## Setting the density of Fe7Co (Im-3m) by biaxial strain in the (001) plane

Target: a density of 8.065 g/cm³ for Fe7Co (Im-3m), to within 0.007 g/cm³, by varying the biaxial strain in the (001) plane. Calculations were done with SevenNet-l3i5 in SevenNet. The settings open to us are limited to -2, -1, 0, +1 and +2 %.

The first run, at 0 %, gives 7.981 g/cm³.

At this stage the value is too low. Given that stretching a crystal usually lowers its density, the next setting is -1 %, at 8.018 g/cm³.

A straight line through the last two runs reaches the target at about -2.3 %. The nearest available setting is -2 %, which gives 8.061 g/cm³.

That falls within the tolerance, which ends the search after three runs.